## Li4GeO4 (P-1): dependence of the volume per atom on biaxial strain in the (001) plane

Target: a volume per atom of 10.51 Å³ (tolerance 0.02 Å³) for Li4GeO4 (P-1), adjusted through the biaxial strain in the (001) plane. Method: rigid-ion Morse, LAMMPS. Calculations are available only at -2, -1, 0, +1 and +2 %.

Starting at 0 %, the calculation gives 10.27 Å³. The result is too low. The side of the next step is fixed by the fact that stretching a crystal usually gives it more volume, and the run at +1 % gave 10.39 Å³. The last two results, connected by a straight line, meet the target at about +2.0 %. At +2 %, the closest available setting, the result is 10.51 Å³. This is within the tolerance, and the search ends after three runs.